### Estimated Vickers hardness across crystals that contain silicon: progress toward a match

Our aim was to identify, among 16 crystals that contain silicon, a crystal with an estimated Vickers hardness of 6.87 GPa to within 0.50 GPa. Each candidate's estimated Vickers hardness was calculated in turn with PET-MAD-S 1.6 in UPET.

As a starting point, the bulk modulus of each candidate, obtained in earlier calculations, is given in the table below.

```
candidate   structure  bulk modulus (GPa)
Si5Ge7             Pm                74.4
Si5Sn            P3m1                75.8
Si7Sn5             Cm                62.0
Si3Sn            P3m1                71.6
Si12GeSn          R3m                80.8
Si3GeSn2N8         Pm               151.3
SiGe6Sn5         P31m                53.7
Si3Ge5Sn4          Cm                58.0
Si9GeSn6          R3m                62.0
Si6Ge5C          P31m                93.4
Si5Ge2C3           C2               140.4
Si22SnC          Amm2                89.0
SiC            P6_3mc               205.9
SiGeSn2         P-4m2                54.1
SiSn         wurtzite                58.9
Si3Ge2SnN8         Pm               173.0
```

The selection was guided by the trend seen earlier for crystals that contain silicon, in which a higher bulk modulus mostly comes with a higher estimated Vickers hardness.

The search opened with Si3Sn, which gave 6.15 GPa. With the value below the target, we moved to Si5Sn, whose bulk modulus of 75.8 GPa is higher, and found 6.70 GPa. That matches the target of 6.87 GPa, and the search was complete.